The mean nearest-neighbour distance of LiF (rock salt) should come to 2.3259 Å, within 0.0200 Å. Calculations in ABINIT with PBEsol show at which share of Li replaced by Na this happens. Runs are possible only at 0, 12.5, 62.5, 75 and 100 %.

The first run, at 62.5 %, gives 2.1855 Å. The value is too low. To learn which way it moves, we run at 12.5 % as well and obtain 2.0185 Å. The value moved away from the target. We turn around and try 75 %, which gives 2.2576 Å. A straight line through the last two runs reaches the target near 93 %. The nearest available setting is 100 %, which gives 2.3138 Å. This meets the target of 2.3259 Å within the tolerance, and the search stops.